Search over share of S replaced by Se for a target lattice parameter a in LiGaS2 (I-42d)

We looked for the share of S replaced by Se at which LiGaS2 (I-42d) has a lattice parameter a of 5.5012 Å, to within 0.0200 Å, using SevenNet-l3i5+D3(BJ) in SevenNet. Calculations could be set up at 0, 25, 50, 75 and 100 % and at no other settings.

At 75 %, the first calculation gave 5.7200 Å. Too high. With only one point the direction was unclear, so we ran a second calculation at 25 %, which gave 5.5662 Å. Following a straight line through the last two points, the target should be reached near 4 %. We used 0 %, the nearest available setting, and obtained 5.4911 Å. This was within the tolerance, so the search ended after three runs.